This part of the data set records a search for the biaxial strain in the (001) plane that brings the volume per atom of ZnTe (zinc blende) to 29.180 Å³, to within 0.020 Å³, using calculations with PBE in Quantum ESPRESSO. The settings available for runs are -1.5, -1, -0.5 and 0 %, and each run uses exactly one of them.

The search begins at -0.5 %, where the result is 29.324 Å³.

The value so far was too high, and since stretching a crystal usually gives it more volume, the search moved to -1 %, which gave 29.184 Å³. With this the search was complete, since the result is within the tolerance.